Calculations with revPBE in SIESTA are used to find the biaxial strain in the (001) plane at which YTaO4 (P2_1) attains an effective electron mass of 1.45 mₑ, to within 0.01 mₑ. A relaxation with PBEsol preceded these calculations and supplied the crystal structures. Runs can be carried out at -2, -1, 0, +1 and +2 %, and at no other setting.

A first calculation at +1 % yields 1.34 mₑ.

As the value falls short of the target and the direction of change is not yet known, a further run at +2 % is made. It yields 1.30 mₑ.

The last two runs, joined by a straight line, point to roughly -1.7 %. At -2 %, the closest setting that can be used, the result is 1.54 mₑ.

The target falls between the values obtained at -2 % and +1 %. A run at 0 %, which lies between these settings, yields 1.38 mₑ.

Following a straight line through the two latest results leads to about -0.9 %. The nearest setting, -1 %, produces 1.45 mₑ.

With the result inside the tolerance, the search is complete after five runs.